At which thickness of a film with (11-20) faces does the density of states near the Fermi level of ZrHfCO (R3m) reach 0.56 states/eV per atom, within 0.01 states/eV per atom? Calculations with PBEsol in SIESTA 5.4.2 answer this. Each run must use one of the following settings: 4.9, 6.5, 8.1 and 9.7 Å.

The search starts at 9.7 Å with a result of 0.34 states/eV per atom. The first run was made at an end of the range, and its value falls short of the target. This leaves settings on one side only, and 8.1 Å, run next, gives 0.49 states/eV per atom. The last step went the right way but not far enough, so the next run is at 6.5 Å, further on. It gives 0.53 states/eV per atom. Not far enough yet. The run at 4.9 Å, further in the same direction, gives 0.56 states/eV per atom. That is close enough to 0.56 states/eV per atom, and no further runs are made.

The complete list of runs, in chronological order, is as follows.

| thickness (Å) | DOS within 0.2 eV of the Fermi level (states/eV per atom) |
|---|---|
| 9.7 | 0.34 |
| 8.1 | 0.49 |
| 6.5 | 0.53 |
| 4.9 | 0.56 |